## Which crystal fits? A target ionisation energy among films with (001) faces that contain oxygen

This search covers 14 films with (001) faces that contain oxygen. The goal is an ionisation energy of 8.116 eV, within 0.200 eV. Candidates are calculated one at a time with PBE in the unnamed plane-wave code. For each candidate, the mean nearest-neighbour distance is already known from previous calculations. The table collects them.

```
candidate      crystal structure    film  mean nearest-neighbour distance (Å)
SrMgO2(001)                 Pnma  11.4 Å                                 2.10
ZnSnO3(001)                 C2/m  22.9 Å                                 1.99
Mg2ZnO3(001)                Immm   4.5 Å                                 2.10
Zr3HfO8(001)                Immm  10.4 Å                                 2.04
GeO2(001)                 rutile  10.2 Å                                 1.86
HfGeO4(001)               I4_1/a   8.0 Å                                 1.85
Mg4Zn3O7(001)               C2/m  13.4 Å                                 2.07
GeSnO4(001)               P2_1/c  10.3 Å                                 1.88
Ba2MnO3(001)                C2/c  19.0 Å                                 2.21
SnO2(001)                 rutile   9.7 Å                                 2.03
In2MoO6(001)            P4_2/mnm   9.6 Å                                 1.97
SiGeO4(001)                 P2_1   7.1 Å                                 1.63
MgSiO3(001)                 C2/m  16.7 Å                                 1.71
SiGeN2O(001)                P2_1   9.7 Å                                 1.71
```

We know something about films with (001) faces that contain oxygen from earlier results. When their mean nearest-neighbour distance rises, their ionisation energy mostly falls. So a candidate with a larger mean nearest-neighbour distance likely has a lower ionisation energy. First comes ZnSnO3(001). The calculated ionisation energy is 7.697 eV. The last result is too low. We therefore try In2MoO6(001), whose mean nearest-neighbour distance of 1.97 Å is smaller. This gives 4.844 eV. In2MoO6(001) did not behave as the rule of thumb predicts. Its result moved away from the target. The mean nearest-neighbour distance is only a rough guide. We go on. We are below the target. Next is SiGeO4(001), with a smaller mean nearest-neighbour distance of 1.63 Å. Its result is 8.076 eV. The result is close enough to the target. This crystal is the answer.